## Tuning the mean nearest-neighbour distance of SiGe3 (P-3m1) by strain along [0001] under uniaxial stress

To find the strain along [0001] under uniaxial stress that brings the mean nearest-neighbour distance of SiGe3 (P-3m1) to 2.4260 Å (within 0.0007 Å), a series of PET-OMAD-S calculations was run in UPET 0.3.1. Only the following settings can be checked: -0.8, 0, +0.8 and +1.6 %.

At 0 %, the starting point, the result is 2.4178 Å.
Current result: too low. It is known that stretching a crystal usually moves its atoms apart. That points to +1.6 %, which gives 2.4259 Å.
That is within tolerance of the target, so the search stops here.